### Selection of crystals of space group Pm by density

The task is to identify which of 12 crystals of space group Pm has a density of 5.19 g/cm³, within 0.10 g/cm³. The density is calculated for one candidate at a time with revPBE in SIESTA 5.4.2. The mean atomic masses of the candidates are known beforehand and are tabulated below.

| candidate | mean atomic mass (u) |
|---|---|
| Pd4Si3Ge | 73 |
| Ni2PdPtSi4 | 66 |
| Al2GaInO6 | 33 |
| BaSrVSbO6 | 49 |
| Ta3NbO10 | 57 |
| Ni3Cu3Sn2 | 76 |
| NiRu3Si4 | 59 |
| BeCd2HgS4 | 70 |
| ZrV3Si2Ge2 | 56 |
| ZrTi2PdSi4 | 51 |
| Zn2PbAs | 103 |
| Ta3VS10 | 65 |

Within crystals of space group Pm, earlier results show a higher density for most of those with a higher mean atomic mass. This serves as a guide in choosing among the candidates. A first calculation, for Zn2PbAs, gives 7.58 g/cm³. With the result too high, a candidate with a lower mean atomic mass is selected, namely Pd4Si3Ge at 73 u. It yields 7.65 g/cm³. The value for Pd4Si3Ge departs from the target in the direction opposite to that expected. Factors other than the mean atomic mass are therefore involved. The search is continued. To lower the result, the next crystal has a lower mean atomic mass: BaSrVSbO6, at 49 u. Its calculation gives 4.55 g/cm³. Using a linear estimate from the last two results, the target corresponds to a mean atomic mass of about 54 u. ZrV3Si2Ge2 is closest with 56 u, and its calculation yields 5.95 g/cm³. A straight line through the last two results puts the target at a mean atomic mass of about 52 u. Of the remaining candidates, ZrTi2PdSi4 comes nearest (51 u), and it gives 5.18 g/cm³. This is the crystal that was sought, and the search ends.